# Biaxial strain in the (0001) plane and the band gap of LiCuS (P6_3/mmc)

The search described here concerns the biaxial strain in the (0001) plane at which the band gap of LiCuS (P6_3/mmc) attains 0.59 eV, allowing a deviation of 0.01 eV. It relies on calculations with PBE, run in the unnamed plane-wave code. Only the settings 0, +1, +2 and +3 % are accessible to calculation.

The search begins at +2 %, where the result is 0.65 eV. The result lies above the target. Since one run alone does not show which way to go, a further calculation follows at +1 %. It yields 0.71 eV. The last two runs, joined by a straight line, indicate the target at roughly +3.0 %. The closest setting that can be used is +3 %, where the result is 0.59 eV. The result is therefore close enough to the target of 0.59 eV, and the search ends after three runs.